The question here is which of 13 crystals with the half-Heusler structure that contain bismuth has a maximum zone-centre phonon frequency without LO shift of 230.98 cm⁻¹, within 3.00 cm⁻¹. The maximum zone-centre phonon frequency without LO shift is calculated one candidate at a time with PET-OMAD-S in UPET 0.3.1.

From previous calculations, the volume per atom is known for all of the candidates. These values are collected in the table.

| candidate | volume per atom (Å³) |
|---|---|
| YPtBi | 24.5 |
| MgPdBi | 22.0 |
| MgAgBi | 24.3 |
| ScNiBi | 19.5 |
| CaAuBi | 26.7 |
| ZrCoBi | 19.3 |
| YPdBi | 24.3 |
| InNiBi | 21.3 |
| LiCdBi | 26.1 |
| InAuBi | 25.9 |
| MgNiBi | 19.7 |
| YNiBi | 21.8 |
| NbFeBi | 18.1 |

Among crystals with the half-Heusler structure that contain bismuth, the maximum zone-centre phonon frequency without LO shift has mostly been found to decrease as the volume per atom becomes larger in earlier results, so this helped decide which candidate to try next.

The search starts with YPtBi, which gives 164.83 cm⁻¹.

This is too low, so the next candidate has a smaller volume per atom: MgNiBi, with 19.7 Å³. It gives 230.24 cm⁻¹.

MgNiBi reaches the target, with a value of 230.24 cm⁻¹. In total, two runs were needed.